## Locating a required electron affinity among sheets that contain sulfur

Which of these 12 sheets that contain sulfur reaches an electron affinity of 4.452 eV, within 0.090 eV? Candidates are calculated singly with PBEsol in GPAW. Below, band gap for each candidate, taken from earlier calculations.

| candidate | band gap (eV) |
|---|---|
| Pb4SO3 | 1.5 |
| Pb2SO | 1.3 |
| ZrHf3Se7S | 0.4 |
| Bi4Sb2S9 | 0.7 |
| In12TeSe10S | 1.7 |
| Hf2SeS3 | 0.7 |
| SrBiS2F | 0.7 |
| W3Te4S2 | 1.3 |
| GaIn2S3 | 2.1 |
| Zr3TeSeS4 | 0.5 |
| Hf2SnS6 | 1.0 |
| TaHgSeS2 | 1.6 |

Use the trend found earlier for sheets that contain sulfur: a larger band gap mostly means a smaller electron affinity.

1. The search begins with Zr3TeSeS4, giving 5.215 eV.
2. To bring the value down, we choose a larger band gap. Hf2SnS6 has 1.0 eV and gives 5.487 eV.
3. The value for Hf2SnS6 is further off than before, against the rule of thumb. Band gap is not all that matters, and the search continues. Since the value is too high, TaHgSeS2 follows, its band gap being larger at 1.6 eV. It yields 4.465 eV.

This is the one looked for. It agrees with 4.452 eV within the tolerance.